Which of 12 crystals of space group P4/mmm has a density of 6.29 g/cm³, within 0.10 g/cm³? To answer this, the density was calculated for one candidate at a time with MACE-MPA-0+D3(BJ) in MACE.

The mean atomic mass is already known for every candidate and is listed below.

| candidate | mean atomic mass (u) |
|---|---|
| SrCaHf2O6 | 58.07 |
| BaHf2PbO6 | 79.75 |
| LaTi2AgO6 | 43.85 |
| Sr2ZrPbO6 | 56.97 |
| NaAgO | 48.95 |
| Sr2HfPbO6 | 65.69 |
| MgZnO2 | 30.42 |
| Na2Si2O5 | 20.24 |
| Sr2HfTiO6 | 49.76 |
| CsSnBr2Cl | 89.38 |
| BaTi2PbO6 | 53.63 |
| CsZr2BiO6 | 62.03 |

For crystals of space group P4/mmm, earlier results indicate that the density is mostly higher where the mean atomic mass is higher. This relation was used to choose candidates.

To begin, Sr2HfPbO6 is taken, giving a density of 7.46 g/cm³.

As the value is above the target, BaTi2PbO6 is chosen next for its lower mean atomic mass of 53.63 u, and it gives 7.06 g/cm³.

A linear estimate from the last two results places the target near a mean atomic mass of 30.41 u, so MgZnO2, at 30.42 u the closest among those left, is calculated next. It yields 5.22 g/cm³.

Next, LaTi2AgO6 is chosen, since its mean atomic mass of 43.85 u lies nearest to 43.92 u, where a straight line through the last two results meets the target. It gives 6.15 g/cm³.

The linear estimate based on the last two results is a mean atomic mass of about 45.87 u. Of the candidates not yet calculated, NaAgO (48.95 u) lies nearest and yields 5.26 g/cm³.

Contrary to the rule of thumb, the value for NaAgO lies further from the target, which indicates that the mean atomic mass alone does not decide the outcome. Since the value falls short, a candidate with a higher mean atomic mass comes next. That is Sr2HfTiO6 (49.76 u), which gives 6.33 g/cm³.

Because this result lies within the tolerance, this crystal is the one sought, identified after six runs.